A transverse speed of sound of 2.27 km/s, within 0.07 km/s, is looked for among 9 crystals that contain oxygen. Candidates are calculated singly with rigid-ion Morse in LAMMPS 22 Jul 2025. From earlier calculations, the following values of volume per atom are available for the candidates:

\begin{tabular}{lrr}
\hline
candidate & structure & volume per atom (Å³) \\
\hline
MgZn2SiO5 & P4/nmm & 10.495 \\
Ba4SrO5 & I4/m & 20.043 \\
SnSiO4 & C2 & 19.869 \\
SrO & NiAs type & 17.165 \\
Ca2SiGeO6 & Fm-3m & 10.080 \\
BaSiO3 & Amm2 & 13.360 \\
Ba2CaTi3O9 & Cmmm & 12.353 \\
Ba3Zr2SnO9 & Cmmm & 14.534 \\
Ba4SiGe3O12 & P1 & 17.343 \\
\hline
\end{tabular}

For crystals that contain oxygen, earlier results indicate that the transverse speed of sound is mostly lower when the volume per atom is larger. This trend was applied when selecting candidates. A first calculation for SnSiO4 yields 2.40 km/s. The value lies above the target, and a candidate with a larger volume per atom is taken: Ba4SrO5 (20.043 Å³), which gives 2.28 km/s. Since the result lies within the tolerance of the target, the search among the crystals is ended here, after two runs.